This work finds, by PBEsol calculations with VASP 6.6.1, the pressure for which the density of In2Ag (I4/mcm) equals 8.80 g/cm³ to within 0.02 g/cm³. The accessible settings are limited to 0, 1, 2 and 4 GPa.

Initially, at 0 GPa, the value is 8.57 g/cm³.

Physical reasoning sets the next step: pressure raises the density. As the value is too low, the search continues at 2 GPa and obtains 8.81 g/cm³.

This lies within the tolerance of the target, so the search ends after two runs.